# Target volume per atom: a search over crystals of four elements

Calculations with PBE in GPAW are run on 9 crystals of four elements, one after the other, until one has a volume per atom of 23.827 Å³ within 0.600 Å³.

Known values of the mean atomic mass for all candidates:

```
candidate    structure  mean atomic mass (u)
Re3MoSb2S4          Pm                   103
Zn2Cd3HgS6        P3m1                    72
Ca6SiCO2         Fm-3m                    31
Cd4TeSe2S         P2/m                    96
Co2Pt2SiGe3         Pm                    94
Cd4TeSe2S         Pmm2                    96
BaSrAsI            R3m                   107
Ti2WSnS8          C2/m                    55
VAlCu4O8          P2/m                    33
```

Among crystals of four elements, earlier results link a higher mean atomic mass to a larger volume per atom in most cases. We use this to choose.

First candidate: Ca6SiCO2. Result: 19.997 Å³.

This is too low. A crystal with a higher mean atomic mass is next: VAlCu4O8, with 33 u. It gives 10.376 Å³.

The result for VAlCu4O8 moved away from the target, against the rule of thumb. The mean atomic mass is not all that counts. The search continues. To bring the value up, a crystal with a higher mean atomic mass is chosen. This is Zn2Cd3HgS6 (72 u), which gives 24.107 Å³.

This meets the target of 23.827 Å³. The search ends here.